Using MACE-MPA-0 in MACE, I looked for the biaxial strain in the (11-20) plane that brings the in-plane stress of Ti4HgPbC2 (P-6m2) to -2.9 GPa, to within 0.3 GPa. I should say that runs are possible at -1, -0.5, +0.5 and +1 % and at nothing in between.

At -0.5 %, the first calculation gave -1.3 GPa. Up to now the value is too high. It is known that more stretching needs more tensile stress. Following that, the search moves on to -1 %, where the result is -2.7 GPa. That meets the target within the tolerance, so there was no need to go further. In all, the search used two runs.